### Locating the biaxial strain in the (0001) plane at which TaGe2Sb (R3m) reached the desired volume per atom

For TaGe2Sb (R3m), the aim was to find the biaxial strain in the (0001) plane at which the volume per atom came to 20.918 Å³, to within 0.040 Å³. This was done by calculations with PBEsol, using GPAW. No settings other than 0, +1, +2 and +3 % could be used for the runs.

Starting at +1 %, the calculation gave 20.403 Å³. Because stretching a crystal usually gives it more volume, and the value up to this point was too low, +2 % was taken as the next setting. It yielded 20.658 Å³. A straight line through the last two runs reached the target at about +3.0 %. The nearest available setting was +3 %, which gave 20.914 Å³. This result met the target of 20.918 Å³ within the tolerance, which ended the search after three runs.